### Effect of biaxial strain in the (0001) plane on the density of NiSb (NiAs type), with a target value in view

At which biaxial strain in the (0001) plane does the density of NiSb (NiAs type) reach 8.52 g/cm³, within 0.01 g/cm³? I answer this with PET-OMat-S calculations in UPET 0.3.1. Runs are available at -1.5, -0.75, 0, +0.75 and +1.5 % and at no other settings.

The first run, at 0 %, gives 8.57 g/cm³.
So far the result is too high. Because stretching a crystal usually lowers its density, the next run used +1.5 %. It gives 8.45 g/cm³.
A linear estimate from the two latest runs gives about +0.63 %. The closest setting I can use is +0.75 %. It gives 8.51 g/cm³.
The value is close enough to 8.52 g/cm³, so I end the search after three runs.

For reference, I give the full list of runs in the order in which they were carried out.

```
strain (%)  density (g/cm³)
0                      8.57
1.5                    8.45
0.75                   8.51
```